**The strain along [100] under uniaxial stress at which CdPb5Te6 (C2/m) attains a given minimum direct gap**

The question is at which strain along [100] under uniaxial stress the minimum direct gap of CdPb5Te6 (C2/m) reaches 1.347 eV, within 0.008 eV. Calculations with GLLB-SC in GPAW answer it. The crystal structures had been relaxed beforehand with PBEsol. Runs could be performed at -2, -1, 0, +1 and +2 % and at no other settings.

At +1 %, the first run yields 1.370 eV.

The value exceeds the target, and the way to go is not yet known. A run at 0 % gives 1.331 eV. The search ends without a match. The settings 0 % and +1 % are neighbours whose results bracket the target of 1.347 eV, though both miss the tolerance. The closest result is that of 0 %, at 1.331 eV, and a linear estimate puts the target at about +0.4 %.